# Screening crystals with the antifluorite structure for a target minimum optical phonon frequency

Worked exercise: from a list of 11 crystals with the antifluorite structure, identify one with a minimum optical phonon frequency of 189.7 cm⁻¹, give or take 7.0 cm⁻¹. The calculations use r2SCAN in GPAW 26.7.0 and are done one by one.

The following table lists the volume per atom of the candidates, as found in earlier calculations.

```
candidate  volume per atom (Å³)
Mg2Si                     21.22
Cd2Pb                     28.70
Al2Ni                     14.98
Zn2Ge                     17.63
Al2Au                     18.20
Ba2Si                     43.03
Ag2Pb                     24.41
Al2Rh                     16.63
Zn2Sn                     21.32
Al2Ir                     16.78
Mg2Sb                     26.93
```

For crystals with the antifluorite structure, earlier results indicate that the minimum optical phonon frequency is mostly lower where the volume per atom is larger. We let this steer the search.

1. The search opens with Zn2Ge, which gives 127.6 cm⁻¹.
2. Since the value is too low, we choose Al2Ni, with a smaller volume per atom of 14.98 Å³, and obtain 280.1 cm⁻¹.
3. The straight line through the last pair of results reaches the target at a volume per atom of about 16.55 Å³. We therefore take Al2Rh, whose volume per atom is 16.63 Å³, and find 246.9 cm⁻¹.
4. The result is above the target. The next candidate should have a larger volume per atom, and Al2Ir, at 16.78 Å³, gives 242.1 cm⁻¹.

Taking the results so far together with the rule that has guided the search, the crystal we are looking for should have a volume per atom between 16.78 Å³ and 17.63 Å³. None of the candidates not yet tried falls within that range, so the search ends here. The closest result was that of Al2Ir, at 242.1 cm⁻¹.